Screening crystals that contain copper by their Debye temperature

We are looking for a crystal among 12 crystals that contain copper whose Debye temperature is 316.90 K to within 8.00 K. The Debye temperature is calculated for one candidate after another, using EAM in LAMMPS. Earlier calculations already give the volume per atom of each candidate, as listed in the following table.

| candidate | structure | volume per atom (Å³) |
|---|---|---|
| CoCuAu2 | C2/m | 14.4 |
| TaCu2 | P6/mmm | 13.7 |
| Cu3AgPt2 | P3m1 | 13.5 |
| Fe2NiCu | P3m1 | 11.7 |
| Ni3Cu | Cu3Au type | 11.1 |
| TaCuAgPt | Pmmm | 15.7 |
| Cu5Ag3 | I4/mmm | 14.0 |
| Co4Ni5Cu3 | Pmm2 | 11.2 |
| Al2CuAg2 | R3m | 16.0 |
| Cu2AgPt | I4/mmm | 13.5 |
| NiCu2Ag | P4/mmm | 13.3 |
| Fe2Co5Cu3 | P3m1 | 11.4 |

A useful guide here comes from earlier results for crystals that contain copper. In these, a larger volume per atom is mostly found together with a lower Debye temperature, and we chose candidates accordingly. The calculation for TaCu2, the first candidate, gives 286.91 K. We need to bring the value up, so the next crystal should have a smaller volume per atom. We pick Cu3AgPt2 (13.5 Å³) and get 252.45 K. The result for Cu3AgPt2 does not fit the rule of thumb, since it lies further from the target than before. More than the volume per atom must play a part, so we keep searching. Since we are below the target, we look for a smaller volume per atom. For Fe2NiCu it is 11.7 Å³, and the result is 322.34 K. This is the crystal we were looking for, so the search ends here after three runs.